BN (Fmm2): search over strain along [100] under uniaxial stress for a target minimum direct gap

Question for this entry: at which strain along [100] under uniaxial stress does the minimum direct gap of BN (Fmm2) come to 4.490 eV (within 0.007 eV)? I answer it with rVV10 runs in Quantum ESPRESSO 7.5. The settings open to me are -2.4, -1.2, 0, +1.2 and +2.4 %, and nothing else.

I started at +1.2 % and got 4.460 eV. Below target. One run is not enough to choose a direction, so next is +2.4 %, giving 4.422 eV. By a straight line through the last two results, the target lies at about +0.3 %. I ran the nearest setting, 0 %, and got 4.494 eV. Good enough: the result is within tolerance, and I made three runs in total.

Below is each run I described above, listed in the order of running.

```
strain (%)  minimum direct gap (eV)
1.2                           4.460
2.4                           4.422
0                             4.494
```